This search looked for a crystal among 13 crystals of three elements whose density came to 7.821 g/cm³ within 0.200 g/cm³, calculating each candidate in turn with r2SCAN in the unnamed plane-wave code. The known values of mean atomic mass for the candidates were:

| candidate | mean atomic mass (u) |
|---|---|
| Ti2CrPt (Heusler) | 85.70 |
| Zn5Te2Se3 (R3m) | 81.90 |
| Si5Ge6Sn (P3m1) | 57.91 |
| InCu3O2 (Cmme) | 56.24 |
| MgCd5Se6 (P3m1) | 88.35 |
| Ca5SeS4 (C2/m) | 40.76 |
| ZnMoN2 (P3m1) | 47.34 |
| RbNbO3 (P4mm) | 45.27 |
| HfNiO3 (R-3) | 57.04 |
| TiNiSi4 (R-3m) | 36.48 |
| In4NiAg (P4/mmm) | 104.31 |
| Sc4Al3N7 (C2/m) | 25.63 |
| HfNbN2 (P6_3/mmc) | 74.85 |

The choice of candidates followed earlier results for crystals of three elements, in which a higher mean atomic mass mostly came with a higher density.

Calculation began with HfNiO3, whose density came out at 8.432 g/cm³.

Since the value was above the target, the search moved to a lower mean atomic mass with ZnMoN2, at 47.34 u, which gave 7.816 g/cm³.

This was the crystal that had been looked for, and the search ended.